The task is to find, among 11 crystals of space group R-3m, a crystal with a minimum direct gap of 5.20 eV, within 0.09 eV. Candidates are calculated one at a time with PBE in CP2K 2026.2. The calculations used structures previously relaxed with r2SCAN.

The table below gives the known mean atomic mass of each candidate.

| candidate | mean atomic mass (u) |
|---|---|
| InP | 72.90 |
| CuBiF4 | 58.09 |
| MgCdS2 | 50.21 |
| ZnGeO2 | 42.50 |
| MgSiN2 | 20.10 |
| MgZnO2 | 30.42 |
| CuBiBr4 | 98.69 |
| TaCuN2 | 68.13 |
| KYS2 | 48.03 |
| CuBiCl4 | 69.05 |
| LiTaN2 | 53.98 |

In earlier results for crystals of space group R-3m, the minimum direct gap is mostly smaller when the mean atomic mass is higher. This relation is used to select the next candidate.

First, CuBiBr4 is calculated. Its minimum direct gap is 0.73 eV. Too low. Moving to a lower mean atomic mass, the next candidate is MgZnO2 (30.42 u), with a result of 2.22 eV. The value lies below the target, so MgSiN2, whose mean atomic mass is lower at 20.10 u, is calculated next. It gives 5.16 eV. The search ends here, since this crystal meets the target within the tolerance.